Candidates: 9 crystals of space group Imm2. Target maximum zone-centre phonon frequency without LO shift 507 cm⁻¹ ± 4 cm⁻¹. One calculation per candidate, Tersoff, LAMMPS 22 Jul 2025. Mean atomic mass is available for every candidate:

| candidate | mean atomic mass (u) |
|---|---|
| Si9Ge | 32.54 |
| SiGe | 50.36 |
| Si7Ge3 | 41.45 |
| Si5Ge | 35.51 |
| Si3Ge | 39.22 |
| Si2Ge | 42.93 |
| Si9C | 26.48 |
| SiGe2 | 57.78 |
| SiGe5 | 65.21 |

For crystals of space group Imm2, earlier results give a trend: where the mean atomic mass is higher, the maximum zone-centre phonon frequency without LO shift is mostly lower. The choice of candidates follows this.

Run 1, SiGe5: maximum zone-centre phonon frequency without LO shift 427 cm⁻¹.

Below target, so lower mean atomic mass next: SiGe2, mean atomic mass 57.78 u, gives 443 cm⁻¹.

Linear estimate: mean atomic mass about 28.06 u. Closest remaining candidate Si9C (26.48 u): 820 cm⁻¹.

From the last two results, linearly, target at mean atomic mass ≈ 52.47 u. SiGe comes closest with 50.36 u and gives 508 cm⁻¹.

Accepted as the crystal looked for. Total: four runs.